Suppose we need a crystal with an effective electron mass of 0.25 mₑ, within 0.01 mₑ, and we have 15 crystals that contain indium to choose from. The effective electron mass is calculated with WC in GPAW, one candidate at a time. Before these calculations, the crystal structures had already been relaxed with a different method, PBE. Earlier calculations have already provided the band gap for every candidate, as shown in the table below.

\begin{tabular}{lr}
\hline
candidate & band gap (eV) \\
\hline
In3SbS4 (I-43m) & 0.55 \\
YAl2InN4 (Cm) & 1.69 \\
Ga3In2P5 (Imm2) & 0.81 \\
Sc2GaInCd2O8 (C2/m) & 1.71 \\
In2GeSnO7 (Cm) & 1.35 \\
AlGa2In3AsP5 (P1) & 0.62 \\
AlInO3 (R32) & 2.26 \\
Sc3InO6 (Cm) & 3.24 \\
Al5GaIn6As2P10 (P1) & 0.98 \\
ScInO3 (R32) & 2.67 \\
Al2InSbAs2 (Cm) & 0.51 \\
Sr2AlIn3S8 (Pm) & 2.26 \\
Ga4InP5 (Imm2) & 1.12 \\
AlGaIn6P8 (P1) & 0.65 \\
Al3In3As4P2 (C222) & 0.69 \\
\hline
\end{tabular}

A helpful pattern comes from earlier results for crystals that contain indium: when the band gap is larger, the effective electron mass is mostly larger too. We use this to decide where to look.

1. We begin with Al5GaIn6As2P10, whose effective electron mass comes out as 0.10 mₑ.
2. Since the result is too low, the next candidate should have a larger band gap. Sc2GaInCd2O8, at 1.71 eV, gives 0.25 mₑ.

The calculation for Sc2GaInCd2O8 gives 0.25 mₑ, which meets the target of 0.25 mₑ. The search took two runs.